Searching among crystals that contain yttrium for a crystal with a chosen volume per atom

Among 8 crystals that contain yttrium, the aim is to find a crystal with a volume per atom of 15.0 Å³, within 0.3 Å³. Each candidate is calculated in turn, using MACE-MPA-0 in MACE 0.3.16.

Each candidate's mean atomic mass is already known and serves as a guide. The values are listed below.

| candidate | mean atomic mass (u) |
|---|---|
| SmYCuO4 (I4mm) | 52.40 |
| YAlO3 (R-3) | 32.78 |
| YPbPS (P4/mmm) | 89.78 |
| YAlO3 (P6_3/mmc) | 32.78 |
| Y3Al3NiPd2 (P-6) | 68.80 |
| DyYN2 (P4/mmm) | 69.86 |
| GdYO2 (R3m) | 69.54 |
| NdYO3 (P3m1) | 56.23 |

Since, among crystals that contain yttrium, the volume per atom has mostly been larger where the mean atomic mass is higher, the workflow takes this into account when choosing the next candidate.

The search starts with Y3Al3NiPd2, and the calculation gives 19.8 Å³. Since the result lies above the target, a crystal with a lower mean atomic mass is taken next: SmYCuO4, at 52.40 u, which gives 13.1 Å³. Following a straight line through the previous two results, the target should lie at a mean atomic mass near 57.05 u. Of the crystals not yet calculated, NdYO3 (56.23 u) is closest, giving 14.8 Å³. This crystal satisfies the target within the tolerance, which ends the search after three runs.